Setting the Fermi velocity of Ga2Cu (P4/mmm) through the strain along [110] under uniaxial stress

This workflow searches for the strain along [110] under uniaxial stress that brings the Fermi velocity of Ga2Cu (P4/mmm) to 11.01 ×10⁵ m/s (tolerance 0.01 ×10⁵ m/s). Each run is a PBE calculation in GPAW 26.7.0. Only the settings 0, +0.5, +1 and +1.5 % are available for runs in this workflow.

We start at +1.5 %, which gives 10.82 ×10⁵ m/s. With the first run at the limit of the range giving too low a value, the remaining settings all lie on one side of it. Of these, +0.5 % is taken next. The result is 10.99 ×10⁵ m/s. Still short of the target, although the direction was correct. A run further on, at 0 %, returns 11.05 ×10⁵ m/s. The workflow reports no suitable setting. The target, 11.01 ×10⁵ m/s, falls between the results of the adjacent settings 0 % and +0.5 %, and neither is within the tolerance. +0.5 % is the closer, giving 10.99 ×10⁵ m/s. A linear estimate puts the crossing at about +0.33 %.